Among 10 crystals that contain titanium, one with a shear modulus of 104.15 GPa, within 4.00 GPa, is sought. The shear modulus is obtained with PET-MAD-S 1.6 in UPET, one candidate per run.

Earlier calculations give the mean nearest-neighbour distance for every candidate, as shown in the following table.

```
candidate,mean nearest-neighbour distance (Å)
ZrTi2Nb2N5 (R3m),2.177
Ti6VW3Si6 (P312),2.531
TiZn (CsCl type),2.710
Hf2Ti2Si3Ge (Pm),2.544
TiCuAgRu (I-4m2),2.567
HfTiW2O8 (Pmmm),1.982
Zr3TiPt4Si4 (Pm),2.545
Ti2NbGe6 (C222),2.638
ZrHfTi2N4 (P2/m),2.182
Ti2VCN2 (C2/m),2.088
```

The candidates are crystals that contain titanium. For such crystals that contain titanium, earlier results link a larger mean nearest-neighbour distance with a lower shear modulus in most cases. The choice relies on this link.

1. Starting with Ti2NbGe6, the result is 87.67 GPa.
2. Below target. Next is Hf2Ti2Si3Ge, chosen for its smaller mean nearest-neighbour distance (2.544 Å), with the result 87.35 GPa.
3. Contrary to the expected trend, Hf2Ti2Si3Ge moved the value away from the target. The mean nearest-neighbour distance is therefore not the only factor, and the search goes on. Since the value is below the target, a crystal with a smaller mean nearest-neighbour distance is chosen next. This is ZrHfTi2N4 (2.182 Å), which gives 143.57 GPa.
4. The result is too high, so the next candidate has a larger mean nearest-neighbour distance: Ti6VW3Si6, at 2.531 Å. It gives 104.30 GPa.

This crystal meets the target, which ends the search.